# Volume per atom of GaAlAs2 (P-4m2) as a function of share of As replaced by P

For GaAlAs2 (P-4m2), the aim is a volume per atom of 22.261 Å³ within 0.100 Å³, reached by varying the share of As replaced by P. The runs use PET-OMat-S in UPET. Calculations are available only at the settings 0, 25, 50, 75 and 100 %.

The first run, at 100 %, gives 20.880 Å³. The value from the first run, made at the end of the available range, is too low. The search accordingly moves to the settings that remain on one side, beginning with 50 %, which gives 22.191 Å³. This value lies within the tolerance of the target, so the search stops here.